**Tuning the ionisation energy of MgZnO2 (Pmc2_1) through the thickness of a film with (010) faces**

For MgZnO2 (Pmc2_1), the thickness of a film with (010) faces is varied until the ionisation energy reaches 6.736 eV within 0.010 eV. Each run is an HSE06@PBE calculation in GPAW 26.7.0. Before these calculations, the crystal structures had been relaxed with r2SCAN. The data set covers 5.6, 11.2, 16.8 and 22.4 Å and no intermediate settings.

The first run, at 22.4 Å, gives 6.511 eV.
With the first run at an extreme setting and a result below the target, there is no room to go further out. The search continues with 16.8 Å and obtains 6.512 eV.
Since the direction was right but the step too small, 11.2 Å comes next, with 6.520 eV.
The last step went the right way but not far enough, so the next run goes further, to 5.6 Å. It gives 6.741 eV.
With the target of 6.736 eV met within the tolerance, the search ends.